Goal: a Debye temperature of 481.05 K, within 10.00 K, among 11 crystals of space group I4mm. Candidates are run singly with MACE-MPA-0 in MACE. Earlier calculations provide the following mean nearest-neighbour distances for the candidates.

| candidate | mean nearest-neighbour distance (Å) |
|---|---|
| Zr2NbCN2 | 2.230 |
| CoPdPt | 2.631 |
| Ni4SiGe3 | 2.388 |
| BaSrIrO4 | 2.190 |
| Li6PbO5 | 1.987 |
| Zr2HfCN2 | 2.269 |
| Co3IrRu | 2.532 |
| ZrHfCrN3 | 2.123 |
| La3BiCl4O4 | 2.617 |
| Ca4AsPO | 2.567 |
| YZnPt | 2.871 |

Among crystals of space group I4mm, a larger mean nearest-neighbour distance has mostly gone with a lower Debye temperature in earlier results. The search uses this to choose candidates.

Starting with La3BiCl4O4, the calculated Debye temperature is 250.91 K.

The result is below target. Next is BaSrIrO4, with a smaller mean nearest-neighbour distance of 2.190 Å, giving 336.11 K.

To raise the value, Li6PbO5 (mean nearest-neighbour distance 1.987 Å, so smaller) is tried: 477.17 K.

The target is met within the tolerance, and this crystal ends the search.